# KNbO3 (cubic perovskite): choice of biaxial strain in the (001) plane for a target strain normal to the plane

At what biaxial strain in the (001) plane does the strain normal to the plane of KNbO3 (cubic perovskite) reach −0.417 %, within 0.080 %? Calculations with PBE in CP2K answer this. No setting other than -2, -1, +1 and +2 % is open for a run.

At +2 %, the first result is −0.710 %. So far the result is too low. Since a crystal that is stretched in a plane usually gets thinner across it, the search moves to −1 %. The value there is 0.387 %.

A linear estimate from the last two runs puts the target near +1.2 %. The run is made at +1 %, the closest available setting. The result is −0.365 %. This is within the tolerance of the target. The search ends.